Finding the biaxial strain in the (010) plane that gives Pt3IrSi2Ge2 (Pm) the right density

Calculations with PET-MAD-S 1.6 in UPET 0.3.1 are used to track down the biaxial strain in the (010) plane at which the density of Pt3IrSi2Ge2 (Pm) comes to 12.780 g/cm³, allowing a margin of 0.020 g/cm³. Runs are available at -1.5, 0, +1.5 and +3 % and at no other settings.

Starting at 0 %, the calculation returns 13.074 g/cm³. So far the result is too high. Physics offers a guide here: stretching a crystal usually lowers its density. Following that hint, the next run uses +1.5 % and yields 12.924 g/cm³. On a linear estimate, the target lies at about +2.9 %. The nearest setting that can be used is +3 %, and it gives 12.782 g/cm³. At +3 %, with 12.782 g/cm³, the target is reached after three runs.

Gathered in one place, the runs look like this, listed from first to last.

| strain (%) | density (g/cm³) |
|---|---|
| 0 | 13.074 |
| 1.5 | 12.924 |
| 3 | 12.782 |